This entry determines, by calculations with PET-MAD-S 1.6 in UPET 0.3.1, the pressure that brings the volume per atom of Li2O (antifluorite) to 7.990 Å³ within 0.050 Å³. Results can be obtained at 0, 4, 8, 12 and 16 GPa and at no other setting.

The initial run is made at 12 GPa and gives 7.107 Å³. The search has so far produced a value that is too low. Because pressure lowers the volume per atom, it proceeds to 8 GPa, where the result is 7.351 Å³. From the last two runs, a linear estimate puts the target at about -2.5 GPa. At 0 GPa, the nearest setting to this, the result is 7.967 Å³. That result lies within the tolerance, and the search is complete.